Task: find which of 11 films with (110) faces that contain silver has a work function of 3.314 eV, within 0.090 eV. Work function is calculated one candidate at a time with PBEsol in VASP 6.6.1. Earlier calculations provide the following mean nearest-neighbour distances for the candidates.

| candidate | crystal structure | film | mean nearest-neighbour distance (Å) |
|---|---|---|---|
| TiAg(110) | P4/nmm | 4.1 Å | 2.7245 |
| AgSe(110) | zinc blende | 8.3 Å | 2.4761 |
| Al2CoAg(110) | P4mm | 9.0 Å | 2.4659 |
| Lu2ScAg3(110) | – | 7 Å, Lu at the surface | 2.8792 |
| CuAgO4(110) | Imma | 4.1 Å | 1.7826 |
| Mg2AgAu(110) | – | 9 Å, Ag at the surface | 2.8027 |
| YAg(110) | CsCl type | 10.1 Å | 2.9749 |
| LaMgAg2(110) | Heusler | 10.1 Å | 2.9012 |
| CdAg(110) | CsCl type | 14.1 Å | 2.8820 |
| Ni2AgSn(110) | Heusler | 8.6 Å | 2.5929 |
| CoCuAg2(110) | P4mm | 5.8 Å | 2.5044 |

In earlier results for films with (110) faces that contain silver, the mean nearest-neighbour distance and the work function mostly move in opposite directions. A candidate with a larger mean nearest-neighbour distance is therefore expected to have a smaller work function.

Starting with Al2CoAg(110), the calculated work function is 4.562 eV.

To bring the value down, Mg2AgAu(110) (mean nearest-neighbour distance 2.8027 Å, so larger) is tried: 4.043 eV.

The result is above target. Next is YAg(110), with a larger mean nearest-neighbour distance of 2.9749 Å, giving 3.364 eV.

The target is met within the tolerance, and this crystal ends the search.